### Which of the crystals that contain oxygen has the wanted mean nearest-neighbour distance?

Here the question is which of 12 crystals that contain oxygen reaches a mean nearest-neighbour distance of 1.938 Å, give or take 0.010 Å. The mean nearest-neighbour distance is computed for one candidate at a time, with PBE in VASP. For all candidates, the mean atomic mass is known in advance:

| candidate | mean atomic mass (u) |
|---|---|
| VGaO4 (I-4m2) | 31 |
| Ba2TlReO6 (Fm-3m) | 76 |
| MnZnPb2O4 (P4/mmm) | 75 |
| ZrGeO4 (P2/c) | 38 |
| Al2SnO5 (P-1) | 32 |
| HfCO4 (Cc) | 42 |
| LaLuTa2O8 (P-1) | 67 |
| Sc2SiSnO7 (Cm) | 32 |
| KTa2HO6 (R3) | 50 |
| Zr2HfTiO8 (Pm) | 45 |
| Rb2Al2BiSbO7 (P3m1) | 51 |
| ZrSi2GeO8 (I-4) | 29 |

We can use a trend from earlier results for crystals that contain oxygen: those with a higher mean atomic mass mostly show a larger mean nearest-neighbour distance. The first candidate is MnZnPb2O4, and its mean nearest-neighbour distance comes out as 2.096 Å. Because the last result is too high, the next choice is Rb2Al2BiSbO7, a crystal with a lower mean atomic mass (51 u). It gives 2.014 Å. From a straight line through the two most recent results, the target corresponds to a mean atomic mass of about 29 u. The closest remaining crystal is ZrSi2GeO8 (29 u), with a result of 1.727 Å. A linear estimate from the last two results places the target near a mean atomic mass of 45 u. The nearest remaining candidate is Zr2HfTiO8 (45 u), which yields 2.057 Å. We next take ZrGeO4, whose mean atomic mass of 38 u is closest to the linear estimate of 39 u from the last two results. It gives 1.932 Å. This crystal meets the target within the tolerance, and no further candidates need to be checked.